# The band gap of ZnS (zinc blende) as a function of shear strain between [110] and [001]

For ZnS (zinc blende), the shear strain between [110] and [001] is sought at which the band gap comes to 3.298 eV, with a tolerance of 0.010 eV. Each run uses HSE06 as implemented in the unnamed code. The available runs are restricted to the settings 0, +2.25, +4.5 and +6.75 %.

The initial run is made at +4.5 % and gives 3.147 eV. As the value is too low and its dependence on the setting is not yet known, the next run is placed at +6.75 %. It gives 3.052 eV. A straight line through the last two runs reaches the target at about +0.9 %. The nearest available setting is 0 %, which gives 3.297 eV. At 0 % the result is 3.297 eV, which meets the target of 3.298 eV. The search took three runs.

All calculations are collected in the following table, in order of execution.

\begin{tabular}{lr}
\hline
strain (\%) & band gap (eV) \\
\hline
4.5 & 3.147 \\
6.75 & 3.052 \\
0 & 3.297 \\
\hline
\end{tabular}